The biaxial strain in the (111) plane required for a target strain normal to the plane of ZrNbF6 (Fm-3m)

The strain normal to the plane of ZrNbF6 (Fm-3m) should reach −1.905 %, within 0.200 %. The biaxial strain in the (111) plane needed for this is found from PW91 calculations in SIESTA. Calculations are available only at the following settings: -1, -0.5, +0.5 and +1 %.

The first run, at +0.5 %, gives −0.962 %. The value so far is too high. Since a crystal that is stretched in a plane usually gets thinner across it, the next run uses +1 %, which gives −1.941 %. The result meets the target of −1.905 % within the tolerance, so no further run is needed. The search took two runs. Exactly −1.905 % would follow at about +0.982 %, by interpolation between the runs.